Problem: at which pressure does the density of TiNiSi (Pnma) reach 5.999 g/cm³, within 0.010 g/cm³? We answer this with PBEsol calculations in VASP 6.6.1. Calculations are available only at the following settings: 0, 3, 6 and 9 GPa.

A first calculation at 0 GPa returns 5.818 g/cm³.

So far the result is too low. We know that pressure raises the density. Following that, the next run uses 6 GPa and yields 5.996 g/cm³. We have reached the target of 5.999 g/cm³ within the tolerance, so we stop.